**Minimum direct gap of ScAl2GaN4 (P-42m) as a function of pressure**

For ScAl2GaN4 (P-42m), the pressure is sought at which the minimum direct gap equals 5.9 eV to within 0.1 eV. Each run uses GLLB-SC in GPAW 26.7.0. The crystal structures were relaxed beforehand with PBEsol. The available settings are limited to 0, 5, 10 and 15 GPa.

At 0 GPa, the first run yields 5.3 eV. Settings on only one side remain after the first run, at an extreme setting, returned a value that is too low. Running 10 GPa next gives 5.7 eV. Drawing a straight line through the last two results gives about 15.0 GPa for the target. We use 15 GPa, the nearest available setting, and obtain 5.9 eV. The target value 5.9 eV is reached within the tolerance, which ends the search.